Which of the crystals that contain aluminium has the wanted band gap

This entry searches 13 crystals that contain aluminium for one with a band gap of 5.4 eV, allowing 0.2 eV. I calculate candidates in turn with LDA, using GPAW. The crystal structures had been relaxed with PBE before these calculations.

The following table gives the known mean atomic mass for every candidate.

| candidate | structure | mean atomic mass (u) |
|---|---|---|
| YAl2BiO6 | I-42m | 44.8 |
| Al2O3 | R-3 | 20.4 |
| Al6AsP5 | Pmm2 | 32.6 |
| AlIn5P2N4 | Cm | 59.9 |
| AlInSe3 | R-3c | 75.7 |
| AlGaInP3 | Imm2 | 50.7 |
| Sr2NbAlO6 | P4/mmm | 39.1 |
| Al2CuRu | Cmme | 54.6 |
| Sc2AlGaO6 | R3 | 28.3 |
| CsLaAl2Ge2 | Pmm2 | 78.5 |
| Zn3AlPt3Sn | Amm2 | 115.9 |
| Sc3AlO6 | Cm | 25.8 |
| Al2AsP | P3m1 | 40.0 |

Among crystals that contain aluminium, the mean atomic mass and the band gap have mostly moved in opposite directions in earlier results: where the mean atomic mass is higher, the band gap is usually smaller. The search uses this as a guide.

The first candidate is AlInSe3, and its band gap comes out as 0.0 eV. The result is below the target. I turn to a crystal with a lower mean atomic mass, Al2O3 (20.4 u), which gives 5.5 eV. Al2O3 gives 5.5 eV and so meets the target of 5.4 eV. The search used two runs.